A computational search of crystals of space group R3 for a specified maximum zone-centre phonon frequency without LO shift

We search 9 crystals of space group R3 for one with a maximum zone-centre phonon frequency without LO shift of 280 cm⁻¹ to within 20 cm⁻¹, computing each candidate in turn with PET-OMAD-S in UPET.

The table lists the mean nearest-neighbour distance for every candidate, taken from previous calculations.

```
candidate   mean nearest-neighbour distance (Å)
Mg2TiGeSe6                                2.555
Ga3InO6                                   1.956
Sc3Al2GaN6                                1.948
Si13Ge                                    2.354
Mg2HfGeSe6                                2.602
MgCdGe2O6                                 1.931
Ni4Si3Ge                                  2.361
Ti3V3GaGe                                 2.486
Zr3Ge3N8                                  1.900
```

Earlier results for crystals of space group R3 show that a larger mean nearest-neighbour distance mostly goes with a lower maximum zone-centre phonon frequency without LO shift, which guides the choice of candidates. Starting with Si13Ge, we obtain a maximum zone-centre phonon frequency without LO shift of 501 cm⁻¹. To lower the result, the search moves to a larger mean nearest-neighbour distance with Mg2HfGeSe6 (2.602 Å), which gives 241 cm⁻¹. Drawing a straight line through the last two results suggests a mean nearest-neighbour distance near 2.565 Å. The nearest remaining candidate is Mg2TiGeSe6 (2.555 Å), giving 266 cm⁻¹. After three runs, this crystal is identified as the one sought.